### Screening crystals with the half-Heusler structure for a target bulk modulus

This page tracks a search through 9 crystals with the half-Heusler structure for a bulk modulus of 177.71 GPa within 7.00 GPa, with each candidate calculated separately in CP2K at the LDA level. Below is the formation energy of every candidate as obtained in earlier calculations.

```
candidate	formation energy (eV/atom)
CsKTe	-1.03
TiCoBi	-0.33
TiCoAs	-0.94
InNiSb	-0.13
ZrCoAs	-0.97
RbKTe	-1.03
CsKS	-1.12
CsKSe	-1.08
MnCoS	-0.20
```

Among crystals with the half-Heusler structure, a higher formation energy has mostly gone together with a higher bulk modulus in earlier results. We use this to choose the next candidate.

For TiCoAs, the first candidate, the calculation yields 193.81 GPa. The target lies below this value. The next crystal should have a lower formation energy, and CsKTe, at -1.03 eV/atom, is chosen. Its result is 14.80 GPa. A straight line through the last two results puts the target at a formation energy of about -0.95 eV/atom. Of the remaining candidates, ZrCoAs comes nearest with -0.97 eV/atom, and it gives 177.55 GPa. Since the result agrees with the target value, 177.71 GPa, within the tolerance, this is the crystal we wanted.